The aim is to find which of 10 crystals that contain germanium has a minimum direct gap of 3.286 eV, within 0.100 eV, calculating one candidate at a time with r2SCAN in the unnamed code. Earlier calculations already provide volume per atom for all candidates, summarised in this table.

| candidate | volume per atom (Å³) |
|---|---|
| Ge3Sn9O16 (C222) | 15.21 |
| RuGe (P2_13) | 14.30 |
| ZrHfGe2O8 (Cm) | 12.63 |
| La3Ge2N3O4 (I-4m2) | 12.71 |
| Si4GeC5 (P3m1) | 10.64 |
| Cu2GeTeS2 (Imm2) | 20.86 |
| Zn3Si2GeP6 (C2) | 19.19 |
| Sc2Ge2Te4Se (Cm) | 28.46 |
| Ge2SiN4 (Cc) | 10.67 |
| Sr2TiGeO6 (Fm-3m) | 11.43 |

For crystals that contain germanium, earlier results indicate that minimum direct gap mostly falls where volume per atom is larger. The search uses this to pick candidates.

A first calculation on Sr2TiGeO6 yields 3.167 eV. Too low. Next is Ge2SiN4, whose volume per atom of 10.67 Å³ is smaller, with a result of 3.280 eV. Being within the tolerance, this crystal concludes the search.